To find which of 8 crystals of four elements reaches a mean nearest-neighbour distance of 2.1482 Å (within 0.0200 Å), I ran PBE in VASP on one candidate after another. Here are the candidates with their known mean atomic mass:

<table>
<tr><th>candidate</th><th>structure</th><th>mean atomic mass (u)</th></tr>
<tr><td>TiVCo2Si2</td><td>Pmn2_1</td><td>45.5</td></tr>
<tr><td>AlGa5In2As8</td><td>Cm</td><td>75.3</td></tr>
<tr><td>VCoRuSi6</td><td>I4mm</td><td>42.2</td></tr>
<tr><td>CsGaTeSe</td><td>Pmm2</td><td>102.3</td></tr>
<tr><td>AlGa4In3O12</td><td>P-3m1</td><td>42.1</td></tr>
<tr><td>NbMoCN</td><td>P3m1</td><td>53.7</td></tr>
<tr><td>Mn6Zn2BN</td><td>P4/mmm</td><td>48.5</td></tr>
<tr><td>TaNbP2O10</td><td>Pm</td><td>35.4</td></tr>
</table>

Earlier results for crystals of four elements suggest that the mean nearest-neighbour distance is mostly larger when the mean atomic mass is higher. That guided my choice.

First I calculated AlGa4In3O12 and got 2.0009 Å.

To bring the value up, NbMoCN is chosen for its higher mean atomic mass (53.7 u). Result: 2.2074 Å.

A linear estimate from the last two results gives a mean atomic mass of roughly 50.4 u, so I went with Mn6Zn2BN (48.5 u), the closest left, and got 2.0822 Å.

Going through my results again, the search rule says the crystal I want should have a mean atomic mass somewhere from 48.5 u to 53.7 u. I checked the candidates I haven't run yet, and none of them lands there. The closest value I have is 2.2074 Å, for NbMoCN, so I'll leave the search at that.